## Finding the biaxial strain in the (001) plane at which ZrHClO (Pmm2) reaches a target in-plane stress

To find the biaxial strain in the (001) plane that brings the in-plane stress of ZrHClO (Pmm2) to 3.10 GPa (tolerance 0.30 GPa), we ran a series of PBE calculations in SIESTA 5.4.2. Within this study, runs can be made at -1.6, -0.8, +0.8 and +1.6 % and at no other setting.

The first run, at +0.8 %, gives 1.49 GPa. At this stage the result was too low. It is known that more stretching needs more tensile stress, so +1.6 % was chosen next, giving 2.93 GPa. Since this result is within the tolerance, no further runs were needed. In total, the search took two runs.